**Finding the strain along [111] under uniaxial stress that gives ZnGa2O4 (spinel) the wanted density**

The task is to find out at which strain along [111] under uniaxial stress the density of ZnGa2O4 (spinel) equals 5.851 g/cm³, within 0.006 g/cm³, using calculations with MACE-MPA-0 in MACE. For this question, the runs are limited to 0, +1, +2 and +3 %. Other settings cannot be computed here.

We start at 0 % and get 5.897 g/cm³. Our result is too high, so we need to move the setting. We know that stretching a crystal usually lowers its density. That points us to +1 %, which gives 5.867 g/cm³.

If we draw a straight line through the last two results, it hits the target at about +1.5 %. We run the nearest available setting, +2 %, and get 5.838 g/cm³. Neither +1 % nor +2 % gets within the tolerance, even though the target of 5.851 g/cm³ lies between their results and no setting lies between them. We take +2 % as the closest, with 5.838 g/cm³. For a rough idea, a straight line between the two results meets the target at about +1.6 %.